This search targets a density of states near the Fermi level of 1.773 states/eV per atom, within 0.007 states/eV per atom, for NiPd (R-3m), varying the thickness of a film with (10-10) faces. All runs use PBEsol in VASP. Runs can be performed at 3.8, 4.6, 5.4 and 6.1 Å, and at no other setting.

The search starts at 4.6 Å, with a result of 1.709 states/eV per atom. This is below the target, and a single run does not show which way to go, so a second run is made at 6.1 Å. It gives 1.621 states/eV per atom. The last step went in the wrong direction, so the next run is at 3.8 Å, on the other side. It gives 1.770 states/eV per atom. This meets the target within the tolerance. In total, three runs were needed.